Calculations with MACE-MPA-0 in MACE 0.3.16 are used to locate the biaxial strain in the (0001) plane at which the mean nearest-neighbour distance of AlGaO3 (R32) reaches 1.899 Å to within 0.002 Å. Runs are limited to -2, -1, 0, +1 and +2 %, and no intermediate settings are available.

A first calculation is made at 0 % and gives 1.911 Å.

Physically, stretching a crystal usually moves its atoms apart. As the value so far is too high, the next run was made with −2 %, which yields 1.890 Å.

A straight line through the last two runs reaches the target at about −1.1 %. The nearest available setting is −1 %, which gives 1.900 Å.

This agrees with the target of 1.899 Å within the tolerance, and the search ends after three runs.